This section searches 12 crystals of three elements for an elastic constant C12 of 55 GPa, with a tolerance of 3 GPa. The elastic constant C12 is calculated for each candidate in turn, with r2SCAN+rVV10 in the unnamed code. Earlier calculations give the mean nearest-neighbour distance of each candidate, as listed below.

| candidate | structure | mean nearest-neighbour distance (Å) |
|---|---|---|
| Sc2Te2Se | R-3m | 2.8264 |
| AgAu3O2 | R-3m | 2.0557 |
| TaCu3Se4 | P-43m | 2.4369 |
| BaSnO2 | P4mm | 2.3128 |
| Mo3Te5Se | R3 | 2.5845 |
| NbSnS4 | P-3m1 | 2.5214 |
| InCuSe2 | I-42d | 2.4585 |
| WPbO4 | I4_1/a | 1.9214 |
| Be3HgO4 | I-42m | 1.7468 |
| Zn2TeSe | P3m1 | 2.4937 |
| CdCoSe2 | P-4m2 | 2.6032 |
| NaAgSe | P4/nmm | 2.8365 |

In earlier results for crystals of three elements, mean nearest-neighbour distance and elastic constant C12 have mostly moved in opposite directions, a larger mean nearest-neighbour distance going with a lower elastic constant C12. This helps decide which candidate to try. The first candidate is WPbO4, with an elastic constant C12 of 78 GPa. Too high, so AgAu3O2 is tried next, with a larger mean nearest-neighbour distance of 2.0557 Å. Its result is 73 GPa. Joining the last two results with a straight line points to a mean nearest-neighbour distance of roughly 2.5392 Å. Of those left, NbSnS4, at 2.5214 Å, is nearest. It gives 39 GPa. On a straight line through the two latest results, the target corresponds to a mean nearest-neighbour distance near 2.3022 Å. Next is BaSnO2, the closest of those left at 2.3128 Å. It gives 91 GPa. A straight line through the last two results puts the target at a mean nearest-neighbour distance of about 2.4572 Å. Among the crystals left, InCuSe2 comes nearest, at 2.4585 Å, and gives 56 GPa. With this result the target is met, and the search among the crystals is complete.